## Finding the share of Al replaced by Ga at which Al2AsP (Pmn2_1) reaches a given mean nearest-neighbour distance

In this exercise we look for the share of Al replaced by Ga at which Al2AsP (Pmn2_1) has a mean nearest-neighbour distance of 2.403 Å, within 0.002 Å. The calculations are done with GFN1-xTB in tblite. Only the settings 0, 25, 50 and 75 % are open to calculation, so the search proceeds over this list alone.

Starting at 75 %, we find 2.422 Å. The value from the first run, made at an extreme setting, is too high. Because no setting lies further out on that side, the search must turn toward the others, and the next run, with 50 %, gives 2.402 Å. The result is within the tolerance of the target, so we stop here, having made two runs. To hit 2.403 Å exactly, interpolation between the runs suggests a setting of about 51.2 %.